For GaSe (R3m), the biaxial strain in the (0001) plane is varied until the calculated minimum direct gap equals 2.26 eV within 0.03 eV. All runs use PBEsol0 in the unnamed code. Structural relaxation was carried out in advance with PBE+D3(BJ), not with the method used for the values reported here. Calculations are available only at the following settings: -0.75, 0, +0.75 and +1.5 %.

A first calculation at 0 % yields 2.06 eV. With the value too low and only one run available, the correct direction is unknown. A run at -0.75 % gives 2.28 eV. This satisfies the tolerance, and the search is concluded.